### Finding the strain along [0001] under uniaxial stress that gives K2CO3 (P6_3/mmc) a target minimum direct gap

The aim of this search is to find the strain along [0001] under uniaxial stress at which the minimum direct gap of K2CO3 (P6_3/mmc) reaches 3.36 eV, within 0.01 eV. Each run is a PBE calculation in VASP. The set of settings for which runs can be carried out is fixed to -3, -1.5, 0, +1.5 and +3 %.

At 0 %, the first calculation gives 3.30 eV. The value is too low. Since one run alone does not tell which direction raises it, a second run follows at +1.5 %, giving 3.24 eV. A straight line through the last two runs reaches the target at about -1.5 %. The nearest available setting is -1.5 %, which gives 3.36 eV. This result is within the tolerance, so the search ends here.